# TaNb2N3 (Cm): setting the density by biaxial strain in the (001) plane

The task: find the biaxial strain in the (001) plane at which the density of TaNb2N3 (Cm) comes to 10.37 g/cm³, within 0.03 g/cm³. The runs use PET-OMAD-S in UPET. The choice of settings is fixed. Calculations can be done at -1.5, 0, +1.5 and +3 %, and at no other values.

The first run, at +3 %, gives 10.18 g/cm³.

Our value is too low. Because stretching a crystal usually lowers its density, the search moves toward 0 %. That run gives 10.61 g/cm³.

The linear estimate from the last two runs is +1.7 %. Nearest to that is +1.5 %, which gives 10.39 g/cm³.

It meets the tolerance. In total the search took three runs.

Here are the runs, in the order in which they were carried out.

```
strain (%),density (g/cm³)
3,10.18
0,10.61
1.5,10.39
```